## Control of the strain normal to the plane of RhRu5 (P-3m1) through the biaxial strain in the (0001) plane

At what biaxial strain in the (0001) plane does the strain normal to the plane of RhRu5 (P-3m1) come to 1.39 %, within 0.10 %? Calculations with AM05 in SIESTA provide the answer. I could run the calculations only at the following settings: -2.4, -1.2, +1.2 and +2.4 %.

The starting point was +1.2 %, where the value came out as −0.68 %.

It is known that a crystal that is stretched in a plane usually gets thinner across it. Because the current value was too low, this pointed to −2.4 % as the next setting, and the run there gave 1.39 %. The result meets the target of 1.39 % within the tolerance, which ended the search after two runs.